Search among crystals of space group P1 for a given net spin moment per atom

Sought among 13 crystals of space group P1: a net spin moment per atom of 0.795 μB, within 0.030 μB. Candidates are calculated one at a time with PBEsol in the unnamed code. From previous calculations, the candidates have the following volumes per atom:

| candidate | volume per atom (Å³) |
|---|---|
| ZrTiV2O8 | 10.354 |
| HfMn3Fe3Si4Ge2 | 12.475 |
| CoCuAgRh | 13.194 |
| GaFe2AgTe4 | 27.509 |
| CoCu2Ag2Rh3 | 13.517 |
| Co6PtRh4Ir | 12.348 |
| Co3Cu2Ag2Rh | 12.740 |
| Ti2NbVO8 | 10.577 |
| TiV7O16 | 10.038 |
| HfMn3Fe3Si5Ge | 12.323 |
| Al3Co8Si5 | 10.989 |
| FeGe2Te2Se | 22.407 |
| HfTiV2O8 | 10.607 |

In earlier results for crystals of space group P1, volumes per atom and net spin moments per atom mostly rise together: a larger volume per atom usually means a larger net spin moment per atom. This guides the choice.

1. The first candidate, CoCuAgRh, gives 0.608 μB.
2. Below the target, so a larger volume per atom is tried next. FeGe2Te2Se, at 22.407 Å³, gives 0.562 μB.
3. The result for FeGe2Te2Se runs against the rule of thumb, showing that more than volume per atom matters. The search continues. Since the target is undershot, the next candidate is GaFe2AgTe4, whose volume per atom is larger at 27.509 Å³, and it returns 0.815 μB.

Match found after three runs: this crystal meets 0.795 μB within tolerance.